Among 12 crystals that contain nitrogen, a crystal with a density of 6.5 g/cm³ (tolerance 0.2 g/cm³) is sought. Candidates are calculated one after the other with SevenNet-l3i5 using SevenNet. The candidates are listed below together with their known mean atomic mass.

\begin{tabular}{lrr}
\hline
candidate & structure & mean atomic mass (u) \\
\hline
Fe2Co2N & P4/mmm & 48.7 \\
Fe4N & Pm-3m & 47.5 \\
HfMoN2 & P-3m1 & 75.6 \\
HfTiRu2N2 & Pm & 76.1 \\
Sc2CoSiN4 & P-6m2 & 29.1 \\
Ge5SnN8 & R-3m & 42.4 \\
HfTiN & Pmn2\_1 & 80.1 \\
TaPbNO2 & P4/mmm & 86.8 \\
NaAu2N & P4/mmm & 107.7 \\
Al2GaInN4 & P-42m & 36.8 \\
Ti3V2CN4 & R3m & 31.4 \\
In4AsN3 & P3m1 & 72.0 \\
\hline
\end{tabular}

The choice is guided by earlier results for crystals that contain nitrogen, in which the density is mostly higher where the mean atomic mass is higher.

The search is begun with Al2GaInN4, for which 5.1 g/cm³ is obtained.

Since the result is too low, a higher mean atomic mass is required. The candidate Fe4N (47.5 u) gives 7.8 g/cm³.

A straight line through the last two results puts the target at a mean atomic mass of about 42.3 u. Of the candidates left, Ge5SnN8 comes nearest, at 42.4 u. It gives 6.5 g/cm³.

This is the crystal that was sought, and the search ends after three runs.